Among 10 crystals that contain lanthanum, which reaches a maximum zone-centre phonon frequency without LO shift of 689.88 cm⁻¹ to within 20.00 cm⁻¹? Calculations with MACE 0.3.16 at the MACE-MPA-0 level, one crystal at a time, decide it.

Below are the bulk moduli of the candidates, as found in earlier calculations.

```
candidate   structure  bulk modulus (GPa)
La3Ti2AlO9     P4/mmm              202.00
LiLaTi2O6      P4/mmm              190.28
LaB5P            P4mm              174.09
LaTiAl2O6      P4/mmm              191.52
LiLaCdP2         Pmmm               61.77
LaMgBiSb       P4/nmm               46.59
La2YTaO7         Cmmm              139.74
LaY2ScO6           R3              128.63
LaNbSn2O6        C2/m               80.42
LaScMn2O6       P-3m1              146.33
```

The choice is guided by earlier results for crystals that contain lanthanum: where the bulk modulus is higher, the maximum zone-centre phonon frequency without LO shift is mostly higher.

Starting with LiLaTi2O6, the maximum zone-centre phonon frequency without LO shift comes out as 791.67 cm⁻¹. Too high. Next is LaScMn2O6, with the lower bulk modulus of 146.33 GPa, giving 681.65 cm⁻¹. The result is within tolerance, so this is the crystal sought, and the search ends after two runs.